The question is which of 11 crystals of space group P4/mmm that contain ruthenium has an elastic constant C13 of 131.64 GPa, to within 4.00 GPa. The elastic constant C13 is calculated for one candidate at a time with PBEsol in VASP 6.6.1. For each candidate, the formation energy from previous calculations is listed below.

| candidate | formation energy (eV/atom) |
|---|---|
| Al3Cu2Ru | -0.42 |
| NiRu | 0.16 |
| Al3Rh2Ru | -0.97 |
| NbRu | -0.18 |
| NiPtRu2 | 0.13 |
| TiRu2Mo | -0.27 |
| Ti3Ru2Mo | -0.53 |
| TiNbAl2Ru4 | -0.70 |
| CoRu2W | -0.03 |
| Ta3GaRu2 | -0.23 |
| TaCoRu2 | -0.20 |

Earlier results for crystals of space group P4/mmm that contain ruthenium show that those with a higher formation energy mostly have a higher elastic constant C13, which guides the choice here.

Starting with TiRu2Mo: 215.51 GPa. Too high. Moving to a lower formation energy, we try TiNbAl2Ru4 (-0.70 eV/atom), which gives 165.43 GPa. That is too high, so a crystal with a lower formation energy is next: Al3Rh2Ru, whose formation energy is -0.97 eV/atom. It gives 134.39 GPa. This is the crystal we were looking for, so the search stops here.